Target: surface energy of 0.292 J/m² (tolerance 0.020 J/m²). Candidates: 10 films that contain sulfur. Method: r2SCAN+D4, the unnamed code, one candidate per run. Values of the mean nearest-neighbour distance, known from earlier calculations, are:

| candidate | crystal structure | film | mean nearest-neighbour distance (Å) |
|---|---|---|---|
| CdS(10-10) | wurtzite | 10.7 Å | 2.480 |
| Ga4CdBi4S(010) | R3m | 6.6 Å | 2.624 |
| Zn2Cd2SeS3(11-20) | R3m | 10.0 Å | 2.384 |
| In2S3(10-10) | R-3c | 3.8 Å | 2.470 |
| Ag2S3(100) | Fdd2 | 12.0 Å | 2.225 |
| ZnBe3TeSe2S(010) | Cm | 11.4 Å | 2.194 |
| Cd2SeS(110) | I-42d | 8.4 Å | 2.517 |
| CaCu2S2(11-20) | P-3m1 | 15.4 Å | 2.402 |
| MgCdHg3S5(100) | Imm2 | 8.3 Å | 2.462 |
| KAuS(100) | Cmcm | 6.3 Å | 2.599 |

Among films that contain sulfur, a larger mean nearest-neighbour distance has mostly gone with a lower surface energy in earlier results, and the search uses this.

MgCdHg3S5(100) is calculated first. Result: 0.440 J/m². The result exceeds the target. The next choice, KAuS(100), has a larger mean nearest-neighbour distance of 2.599 Å and gives 0.284 J/m². Search complete: this crystal meets 0.292 J/m².